Search among point defects in crystals that contain mercury for a given change in volume per atom

Target change in volume per atom: −0.8 %, within 0.1 %. Candidates: 10 point defects in crystals that contain mercury. Calculated one by one, SevenNet-0, SevenNet. Distance to the site's neighbours of the candidates, from earlier calculations:

```
candidate    crystal structure                      defect  mean distance to neighbours (Å)
Cd2HgTe3                    Pm  Zn-doped, cell of 24 atoms                           2.7209
InHg                      R-3m                    6.25% Zn                           2.9032
K4HgP2                    R-3m  Ba-doped, cell of 28 atoms                           3.6954
CdHgTeSe                  P3m1  Al-doped, cell of 36 atoms                           2.6045
CdHg5S6                     Pm                      10% Al                           2.3196
Zn4HgS5                    R3m  As-doped, cell of 30 atoms                           2.4893
ZnHgC2O6                   R-3  Bi-doped, cell of 40 atoms                           2.4081
MgZn3Hg2Te6                 Cm                    8.33% As                           2.5633
Cd4HgS5                    R3m   N-doped, cell of 30 atoms                           2.2074
ZnHgS2                    P3m1                      25% Ga                           2.3540
```

We pick using a trend seen before in point defects in crystals that contain mercury. Those with a larger distance to the site's neighbours mostly have a larger change in volume per atom. The trend is not assumed beyond point defects in crystals that contain mercury.

First calculation, CdHg5S6 with 10% Al: −1.8 %.

Too low a result points to a larger distance to the site's neighbours, and Al-doped CdHgTeSe, at 2.6045 Å, is calculated next, yielding −0.9 %.

That matches the target of −0.8 %. This is the crystal we looked for.